The task was to set the biaxial strain in the (100) plane so that ZrTiO4 (Cmmm) had a density of 4.927 g/cm³, within 0.010 g/cm³. Calculations with PET-OMAD-S in UPET answered it. The available settings were -1.6, -0.8, 0, +0.8 and +1.6 %. No others could be used.

We started at 0 %. The result was 4.888 g/cm³. So far the result was too low. It is known that stretching a crystal usually lowers its density. That pointed to -1.6 % as the next setting. The run gave 5.010 g/cm³. We drew a straight line through the last two results. It hit the target near -0.51 %. We ran the closest setting, -0.8 %, and got 4.949 g/cm³. The target of 4.927 g/cm³ fell between the results for -0.8 % and 0 %. These were neighbours among the settings. Neither came within the tolerance. The search found no setting. The nearest result was 4.949 g/cm³, for -0.8 %. A linear estimate put the target at about -0.51 %.